### Finding the biaxial strain in the (001) plane that gives PbZrO3 (P4mm) a chosen in-plane stress

The question here is which biaxial strain in the (001) plane sets the in-plane stress of PbZrO3 (P4mm) to 3.6 GPa, within 0.5 GPa, and we answer it with PBEsol calculations in VASP. Calculations are possible at -2, -1, +1 and +2 % and at no intermediate or further settings.

At +2 %, the first run yields 4.5 GPa. So far the result is too high, and more stretching needs more tensile stress. The search therefore continues with -1 % and obtains -2.1 GPa.

The runs at -1 % and +2 % enclose the target. A run at +1 %, between them, yields 2.2 GPa. The target of 3.6 GPa lies between the results for +1 % and +2 %, two neighbouring settings, but neither result falls within the tolerance. The closer of the two is +2 %, with 4.5 GPa. A straight line between both results reaches the target at about +1.6 %.